## Matching a target ionisation energy in Ge (diamond) by varying the thickness of a hydrogen-capped film with (001) faces

For Ge (diamond), an ionisation energy of 4.79 eV is wanted, within 0.04 eV. The thickness of a hydrogen-capped film with (001) faces that gives it is found from PBE calculations in GPAW. Only the settings 4.3, 7.2, 10.1 and 13 Å are available for runs.

First, 13 Å is tried. It gives 4.64 eV. Too low a value was returned by the first run. That run had been made at an extreme setting. For this reason the remaining candidates all lie on one side, and 7.2 Å is taken next. The result is 5.01 eV. The results at 7.2 Å and 13 Å lie on either side of the target. A run at 10.1 Å, between the two, gives 4.78 eV. This lies within the tolerance of the target. The search is finished after three runs.